The biaxial strain in the (0001) plane at which CsMgCl3 (P6_3/mmc) has a band gap of 5.18 eV (tolerance 0.01 eV) is determined from a series of PBE calculations with FLEUR. Calculations are available only at -3.6, -2.4, -1.2 and 0 %.

Starting at 0 %, the value obtained is 5.11 eV.

The value from the first run, taken at the outermost setting, was too low. This left one side of the range open, and −1.2 % was tried next, with the result 5.18 eV. This satisfies the tolerance for the target value 5.18 eV, and the search ends after two runs.